The aim is to find the share of Pb replaced by Zn at which PbS (rock salt) has a volume per atom of 21.66 Å³, to within 0.50 Å³. Calculations were carried out with PBEsol in SIESTA. Calculations are available only at 0, 25, 50, 75 and 100 %.

The value obtained at 0 %, the starting point, is 26.15 Å³. With the first run at the outermost setting and its value too high, only settings on the opposite side are left to consider. The next run, at 25 %, gives 24.03 Å³. A straight line through the last two runs reaches the target at about 53 %. The nearest available setting, 50 %, gives 21.55 Å³. This result is close enough to the target, within the stated tolerance, and the search ends at this point.